Using the unnamed code with rVV10, the lattice parameter a is calculated for one candidate at a time, to find which of 11 crystals of space group P3m1 that contain bromine has a value of 4.6053 Å, within 0.0300 Å.

For every candidate, the mean atomic mass is already available, as shown below.

```json
[
  {"candidate": "FeBrCl", "mean atomic mass (u)": 57},
  {"candidate": "SnAsBr", "mean atomic mass (u)": 91},
  {"candidate": "FeNi2Br5Cl", "mean atomic mass (u)": 68},
  {"candidate": "PbBr2", "mean atomic mass (u)": 122},
  {"candidate": "Mg2FeBr5Cl", "mean atomic mass (u)": 60},
  {"candidate": "Mn2PBr", "mean atomic mass (u)": 55},
  {"candidate": "SnPBr", "mean atomic mass (u)": 77},
  {"candidate": "Ge3I5Br", "mean atomic mass (u)": 104},
  {"candidate": "Mn2SbBr", "mean atomic mass (u)": 78},
  {"candidate": "Ga2BrN", "mean atomic mass (u)": 58},
  {"candidate": "Pb3I5Br", "mean atomic mass (u)": 148}
]
```

For crystals of space group P3m1 that contain bromine, previous calculations suggest that a higher mean atomic mass usually goes together with a larger lattice parameter a. The search made use of this trend.

1. The first calculation is for Mn2SbBr and gives 4.0170 Å.
2. The value is too low. The next choice is therefore PbBr2, which has a higher mean atomic mass of 122 u, and its result is 4.4564 Å.
3. A linear estimate points to a mean atomic mass of about 137 u. Among the remaining crystals, Pb3I5Br is closest (148 u). For it, 4.5845 Å is found.

This result is close enough to the target of 4.6053 Å, so the search ends with this crystal after three runs.